Which of 11 crystals of space group Pm that contain palladium has a net spin moment per atom of 0.998 μB, within 0.060 μB? The net spin moment per atom is calculated with PBEsol in VASP, one candidate at a time.

The table below lists the volume per atom for each candidate, as obtained in earlier calculations.

```
candidate       volume per atom (Å³)
Fe3Co3Ni3PdPt2                11.879
FeCo2Pd5                      13.324
TiV3Pd4Si4                    13.843
VNi2Pd3SiGe2                  13.534
CoPd4PtSiGe2                  14.208
CoPd4PtSi3                    13.555
TiV3CoPd3Si4                  13.344
CoPd4PtGe3                    14.278
Fe4CoPd                       11.821
MnFe3NiPd                     11.576
CoPd3Pt2Si3                   13.726
```

Among crystals of space group Pm that contain palladium, earlier results indicate that a larger volume per atom mostly goes with a smaller net spin moment per atom. The choice of candidates was guided by this.

The first candidate is CoPd3Pt2Si3. Its net spin moment per atom comes out as 0.101 μB. Too low. Next is Fe3Co3Ni3PdPt2, whose volume per atom is smaller (11.879 Å³). Result: 1.321 μB. Since the result is too high, FeCo2Pd5 follows, its volume per atom being larger at 13.324 Å³. It gives 1.031 μB. This result meets the target of 0.998 μB, so the crystal sought has been found, after three runs.